## Screening crystals that contain germanium by band gap

Question: which of these 14 crystals that contain germanium reaches a band gap of 5.13 eV, within 0.20 eV? We answer it with HSE03 in VASP 6.6.1, one candidate per run. Before these calculations, the structures were relaxed with a different method, PBEsol. The table below lists the known mean atomic mass of each candidate.

```
candidate	structure	mean atomic mass (u)
GeSnTe2	Cm	111.63
GeSnO4	C2	42.56
Si4GeSn	Imm2	50.61
AlGePbH	P3m1	76.95
GeO2	I4_1/amd	34.88
SiGeN2O	Cm	28.95
GeSnO4	P2_1/c	42.56
SiGeO4	P321	27.45
GeSnTeSe	R3m	99.48
Zr2SiGeO8	Pmmm	34.26
Ge2N2O	Cc	37.85
SrAlGeH	P3m1	47.06
GeSnTe2	P2/m	111.63
Ge11Sn	P3m1	76.47
```

Among crystals that contain germanium, the band gap is mostly smaller where the mean atomic mass is higher. This is known from earlier results. We choose candidates with it in mind.

Candidate 1 is Ge2N2O. We get a band gap of 3.80 eV. The value is below the target. So the next crystal should have a lower mean atomic mass. SiGeO4 has 27.45 u, and it gives 5.25 eV. The search ends here, after two runs. This is the crystal we looked for.